**Setting the density of Ge3C2 (Imm2) through adjustment of the share of Ge replaced by Si**

This section determines, by LDA calculations in SIESTA, the share of Ge replaced by Si that brings the density of Ge3C2 (Imm2) to 4.174 g/cm³ with a tolerance of 0.100 g/cm³. The available runs are restricted to 0, 16.7, 66.7, 83.3 and 100 %.

At 16.7 %, the starting point, the result is 5.567 g/cm³.

That is too high, but which way to go is not yet known from one run. A trial at 66.7 % gives 4.179 g/cm³. The target is reached to within tolerance, and the search ends.